The question is at which biaxial strain in the (0001) plane the density of MoTe2 (P6_3/mmc) reaches 7.803 g/cm³, within 0.020 g/cm³. Calculations with LDA in SIESTA answer it. The only settings that can be computed are -2, -1, 0, +1 and +2 %.

The first setting tried is -2 %. The calculation gives 8.277 g/cm³. The current value is too high. From physics, stretching a crystal usually lowers its density. The search therefore moves to -1 %. This run gives 8.154 g/cm³. Drawing a straight line through the last two results gives about +1.9 % for the target. The nearest setting available is +2 %. It yields 7.808 g/cm³. This is within the tolerance of the target. The search stops here.

The table below gives each run in turn. The sequence matches the order of the work.

```
strain (%)	density (g/cm³)
-2	8.277
-1	8.154
2	7.808
```